# Which of the films with (311) faces has the wanted surface energy

This section describes a search among 8 films with (311) faces for a surface energy of 1.843 J/m², allowing 0.050 J/m². Candidates are calculated one at a time with PBEsol in GPAW. As a starting point, earlier calculations supply the mean nearest-neighbour distance of each candidate, summarised below.

| candidate | crystal structure | film | mean nearest-neighbour distance (Å) |
|---|---|---|---|
| Mo(311) | bcc | 5.7 Å | 2.5572 |
| Pt(311) | fcc | 4.7 Å | 2.5041 |
| AuGe2(311) | fluorite | 3.7 Å | 2.4351 |
| Nb(311) | bcc | 4.0 Å | 2.5214 |
| Cu(311) | fcc | 9.7 Å | 2.4754 |
| NiCu2(311) | fluorite | 11.4 Å | 2.3165 |
| Rh(311) | fcc | 12.5 Å | 2.6231 |
| Ta(311) | bcc | 4.5 Å | 2.6173 |

To guide the choice, we rely on earlier results for films with (311) faces: in these, a larger mean nearest-neighbour distance is mostly found together with a higher surface energy. Starting with AuGe2(311), we obtain a surface energy of 0.840 J/m². This is too low, so the next candidate should have a larger mean nearest-neighbour distance. We take Mo(311), with a mean nearest-neighbour distance of 2.5572 Å, and obtain 3.454 J/m². A straight line through the last two results puts the target at a mean nearest-neighbour distance of about 2.4820 Å. Of the candidates left, Cu(311) comes nearest, at 2.4754 Å, and it gives 1.887 J/m². With this value inside the tolerance, the search is complete after three runs, and this crystal is the one sought.